We wish to determine the share of V replaced by Ta for which V (bcc) has a density of states near the Fermi level of 1.26 states/eV per atom, allowing a tolerance of 0.02 states/eV per atom. Each trial is a calculation with PBE, carried out in FLEUR MaX-R8.1. The geometries were not optimized anew: they had been relaxed beforehand with PBEsol. The search is restricted to the settings at which runs can be performed, namely 0, 25, 50, 75 and 100 %.

A first calculation at 25 % gives a value of 1.55 states/eV per atom. This value is too high. One run alone cannot show which way to go, so we next calculate at 75 %, with the result 1.40 states/eV per atom. We have moved the right way but have not yet gone far enough. A run at 100 % gives 1.27 states/eV per atom. The result therefore meets the target within the tolerance. In total, three runs were needed.